For HfSn3S8 (C2/m), the biaxial strain in the (100) plane is sought that brings the density to 4.718 g/cm³, within 0.004 g/cm³, using r2SCAN+D3(BJ) calculations in VASP. Calculations are available only at 0, +0.5, +1 and +1.5 %.

A first calculation at +0.5 % returns 4.748 g/cm³.

The value so far is too high. Since stretching a crystal usually lowers its density, the next run uses +1 %, which gives 4.718 g/cm³.

This is within the tolerance, so the search ends.